Among 12 crystals that contain titanium, the aim was to find one with a mean nearest-neighbour distance of 2.240 Å within 0.020 Å. The mean nearest-neighbour distance was calculated for one candidate at a time with SevenNet-0 in SevenNet.

The mean atomic mass was already known for every candidate and is listed below.

```json
[
  {"candidate": "Ti2SnPbS6", "structure": "P4/mmm", "mean atomic mass (u)": 61.4},
  {"candidate": "Ti2NbC3", "structure": "P-3m1", "mean atomic mass (u)": 37.4},
  {"candidate": "ZrTiN2", "structure": "P-6m2", "mean atomic mass (u)": 41.8},
  {"candidate": "Hf3TiN4", "structure": "Pm-3m", "mean atomic mass (u)": 79.9},
  {"candidate": "BaCa2Ti3O9", "structure": "Cmmm", "mean atomic mass (u)": 33.7},
  {"candidate": "TiSnO4", "structure": "P2_12_12_1", "mean atomic mass (u)": 38.4},
  {"candidate": "TiGe2SnO6", "structure": "Fm-3m", "mean atomic mass (u)": 40.8},
  {"candidate": "TiAl8CoCu2", "structure": "P422", "mean atomic mass (u)": 37.5},
  {"candidate": "Mg2HfTiO6", "structure": "I4mm", "mean atomic mass (u)": 37.1},
  {"candidate": "TiGe2SnO8", "structure": "Cmmm", "mean atomic mass (u)": 36.7},
  {"candidate": "CsTiTlF6", "structure": "P3m1", "mean atomic mass (u)": 55.5},
  {"candidate": "Sr3TiRuO7", "structure": "I4mm", "mean atomic mass (u)": 43.6}
]
```

The choice was guided by earlier results for crystals that contain titanium, in which a higher mean atomic mass mostly went with a larger mean nearest-neighbour distance. For TiGe2SnO6, the first crystal calculated, the result was 2.122 Å. As the last result was too low, the search moved to a higher mean atomic mass and took CsTiTlF6 (55.5 u), giving 2.173 Å. The straight line through the previous two results reached the target at a mean atomic mass of about 74.8 u. Among those left, Hf3TiN4 was nearest, at 79.9 u, and its result was 2.243 Å. This crystal was therefore the one sought, and the search ended.